Calculations with PBEsol in ABINIT 10.8.3 are used to search 13 crystals that contain silicon for one with a formation energy of -0.50 eV/atom, within 0.10 eV/atom. Only one candidate is calculated at a time. Earlier calculations give the volume per atom of the candidates, which is tabulated below.

| candidate | volume per atom (Å³) |
|---|---|
| HfSiO4 (F-43m) | 22.84 |
| Si5Ge3 (P-4m2) | 20.94 |
| CaSi2 (CdI2 type) | 20.82 |
| HfSi2SnO8 (I-4m2) | 10.71 |
| Si2GeSn (P3m1) | 23.89 |
| SiSn (rock salt) | 21.76 |
| Pt2MoSi3 (Pmc2_1) | 14.56 |
| SiO2 (fluorite) | 7.79 |
| SiGe2Sn3 (P3m1) | 28.08 |
| HfSiSn2O8 (Immm) | 11.17 |
| SiC (R3m) | 10.31 |
| NbMoSiC (P-6m2) | 13.10 |
| HfBeSi (P6_3/mmc) | 13.82 |

Among crystals that contain silicon, a larger volume per atom has mostly been found to go with a higher formation energy. The choice of candidates is guided accordingly.

Si2GeSn is calculated first. The result is 0.13 eV/atom. A value above the target calls for a crystal with a smaller volume per atom. The choice falls on CaSi2 (20.82 Å³), which yields -0.41 eV/atom. The search is concluded here, as this crystal gives the required value.